A search of crystals that contain hydrogen for a given static permittivity

We look for a static permittivity of 10.85, within 0.20, among 9 crystals that contain hydrogen. Each candidate gets its own PBE calculation in VASP 6.6.1.

For each candidate, the minimum direct gap is known from earlier calculations. The table shows these values.

```
candidate  structure  minimum direct gap (eV)
MgH2            Pbcn                      3.8
InHF2         P4/mmm                      2.0
SrH2            Pnma                      3.8
KBH4           F-43m                      6.4
KHF2          I4/mcm                      7.0
BaReH9      P6_3/mmc                      3.9
SrH2        fluorite                      2.9
CsSbH2O4        P2_1                      2.8
CaHClO        P6_3mc                      5.3
```

The choice is guided by earlier results. For crystals that contain hydrogen, a larger minimum direct gap mostly means a lower static permittivity.

KBH4 is calculated first and gives 5.28.

The result is below the target, so we pick a crystal with a smaller minimum direct gap. This is CaHClO, with 5.3 eV. It yields 7.39.

Below target. We move to a smaller minimum direct gap and calculate MgH2, at 3.8 eV. This gives 10.96.

Its result meets the target of 10.85. This crystal is the answer.